## Finding a given ionisation energy among films that contain zinc

The ionisation energy of 11 films that contain zinc is calculated one by one with HSE06@PBE (GPAW 26.7.0) until one reaches 6.733 eV within 0.050 eV. Input structures: relaxed with PBEsol.

Earlier calculations give the following band gap for the candidates.

```
candidate         crystal structure    film  band gap (eV)
MgZn2HgS4(11-20)               P3m1   7.8 Å          2.982
Zn6Te5Se(100)                    C2  12.7 Å          2.449
SrZnO2(001)                    Pnma  16.9 Å          3.694
ZnGeN2(010)                  P2_1/c   9.6 Å          2.895
MgZnTe2(11-20)                  R3m  11.0 Å          2.744
ZnP2(001)                  P4_32_12  18.4 Å          2.126
Zn2PI(11-20)                    R3m   6.0 Å          2.828
ZnSnP2(110)                   I-42d   8.0 Å          1.317
ZnS(110)                zinc blende  15.1 Å          3.547
Zn2HgTe2Se(100)                Imm2   8.6 Å          1.941
MgZnHgTe3(11-20)               P3m1   9.0 Å          2.197
```

Guide for the search: in earlier results for films that contain zinc, ionisation energy mostly rises with band gap, a larger band gap going with a higher ionisation energy. Run 1, Zn2PI(11-20): ionisation energy 6.160 eV. Below target, so larger band gap next: ZnS(110), band gap 3.547 eV, gives 6.863 eV. Above target. The next candidate, MgZn2HgS4(11-20), has a smaller band gap of 2.982 eV and returns 6.772 eV. This is the crystal sought. Search closed.